## Setting the volume per atom of Ti2TaNb3N6 (Cm) by adjustment of the biaxial strain in the (100) plane

Calculations with UPET 0.3.1, using PET-OMat-S, are employed to determine the biaxial strain in the (100) plane at which the volume per atom of Ti2TaNb3N6 (Cm) equals 10.804 Å³ to within 0.030 Å³. Calculations are, however, available only at -2.4, -1.2, 0, +1.2 and +2.4 %, so the answer must be drawn from these settings alone.

The first run, at -2.4 %, gives 10.282 Å³. It is known that stretching a crystal usually gives it more volume. As the result obtained so far is too low, the search moves accordingly to 0 %, where the value is 10.616 Å³. On a linear estimate, the target should be met at approximately +1.4 %. The closest setting on offer is +1.2 %, and there the result is 10.792 Å³. This agrees with the target of 10.804 Å³ to within the tolerance, and the search ends after three runs.

The calculations just described are summarised, run by run and in the order performed, in the following table.

| strain (%) | volume per atom (Å³) |
|---|---|
| -2.4 | 10.282 |
| 0 | 10.616 |
| 1.2 | 10.792 |